We seek the biaxial strain in the (001) plane at which Gd2CuO4 (I4/mmm) has a mean nearest-neighbour distance of 2.1267 Å, to within 0.0040 Å. The mean nearest-neighbour distance is calculated with MACE-MPA-0 using MACE. Consider only -3, -1.5, 0, +1.5 and +3 %, since runs at any other setting are not possible here.

The first run, at +1.5 %, gives 2.1659 Å.

With the value too high, the next setting is chosen on the side indicated by the fact that stretching a crystal usually moves its atoms apart. This is 0 %, and the result is 2.1449 Å.

From the last two runs, a linear estimate gives -1.3 %. The run at the nearest setting, -1.5 %, yields 2.1245 Å.

The result is within the tolerance of the target value, so no further run is needed. The search took three runs.